The task is to find the biaxial strain in the (100) plane at which LaLuTa2O8 (C2) has an effective electron mass of 1.425 mₑ, to within 0.005 mₑ. The calculations use PBEsol in GPAW 26.7.0. Only the settings -3.6, -2.4, -1.2 and 0 % are available for runs.

Starting at -2.4 % gives 1.357 mₑ.

This is too low, and one run does not show which way to go. A second run at -3.6 % gives 1.281 mₑ.

From the last two runs, a linear estimate gives roughly -1.3 %. The nearest setting is -1.2 %, with a result of 1.415 mₑ.

The step helped but was too small. At 0 % the result is 1.439 mₑ.

The search ends without a setting inside the tolerance. The results for -1.2 % and 0 %, which are neighbours, enclose the target of 1.425 mₑ. Of these, -1.2 % comes closest with 1.415 mₑ. Drawing a straight line between them gives about -0.7 % for the target.